Tuning Zn3GeO4 (Cm) to a set lattice parameter a through the pressure

This entry searches for the pressure at which Zn3GeO4 (Cm) has a lattice parameter a of 5.5659 Å, within 0.0060 Å. All runs use PET-OMat-S in UPET. Runs are available only at 0, 2, 4, 6 and 8 GPa.

First run: 0 GPa, giving 5.6580 Å.
The value so far is too high. Since pressure usually shortens the lattice parameters, the next setting is 4 GPa. It gives 5.5972 Å.
By a straight line through the last two results, the target lies near 6.1 GPa. So the next run is at 6 GPa. It gives 5.5688 Å.
This meets the target of 5.5659 Å. No further runs.

For reference, the table repeats all runs in the order they were carried out.

```
pressure (GPa)   a (Å)
0               5.6580
4               5.5972
6               5.5688
```